For Y4Zr3HfO14 (R-3m), which biaxial strain in the (0001) plane brings the strain normal to the plane to -1.1 %? We accept a result within 0.2 %. Calculations are done with PBEsol, using Quantum ESPRESSO 7.5. Only -3, -1.5, +1.5 and +3 % can be used as settings.

At -3 %, the first run gives 2.5 %. The current result is too high. We know that a crystal that is stretched in a plane usually gets thinner across it. So we move to -1.5 %. The result there is 1.2 %.

A straight line through the last two runs reaches the target at about +1.2 %. The nearest available setting is +1.5 %. It gives -1.1 %. This is within the tolerance. The search ends after three runs.